We look for a crystal among 10 crystals of space group R-3m with a Fermi velocity of 5.910 ×10⁵ m/s, to within 0.100 ×10⁵ m/s. Each run covers one candidate, with PW91 in VASP. Before these calculations, all structures had been relaxed with PBE.

Each candidate's mean atomic mass is known beforehand:

| candidate | mean atomic mass (u) |
|---|---|
| CuPt | 129 |
| Cd2TeSe | 108 |
| FeNi | 57 |
| Hg2TeSe | 152 |
| CoIr | 126 |
| NiCu3 | 62 |
| GaInBi2 | 151 |
| TiVC2 | 31 |
| NbVC2 | 42 |
| HfNbC2 | 74 |

For crystals of space group R-3m, earlier results link a higher mean atomic mass mostly to a higher Fermi velocity. The next candidate is chosen accordingly.

We start with TiVC2. Its Fermi velocity comes out as 3.986 ×10⁵ m/s. The value falls short, so we choose a higher mean atomic mass. HfNbC2, with 74 u, gives 6.189 ×10⁵ m/s. A straight line through the last two results puts the target at a mean atomic mass of about 69 u. Of the remaining candidates, NiCu3 comes nearest (62 u) and gives 5.387 ×10⁵ m/s. With all three runs done, the search has not reached its target of 5.910 ×10⁵ m/s. The mean atomic mass sought should fall between 62 u and 74 u, as the results and the search rule indicate, but the untried candidates all lie outside that range. The closest value, 6.189 ×10⁵ m/s, belongs to HfNbC2.